I looked for the biaxial strain in the (001) plane that brings the density of BeGa2O4 (P2_1/m) to 4.12 g/cm³, within 0.01 g/cm³, using GFN1-xTB in tblite and trying one setting after another. Runs are possible only at 0, +1.2, +2.4 and +3.6 %, so that is the set of settings to choose from.

The first setting was 0 %, with a result of 4.28 g/cm³. The value so far was too high, and since stretching a crystal usually lowers its density, the next setting had to lie on the side that corrects this. I chose +1.2 %, which gave 4.23 g/cm³. Drawing a straight line through the last two results puts the target at roughly +3.8 %. The closest setting I could use was +3.6 %, and there the result was 4.12 g/cm³. Since this lies within the tolerance, the search was complete after three runs.

Here are all the runs I just described, in the order I made them:

| strain (%) | density (g/cm³) |
|---|---|
| 0 | 4.28 |
| 1.2 | 4.23 |
| 3.6 | 4.12 |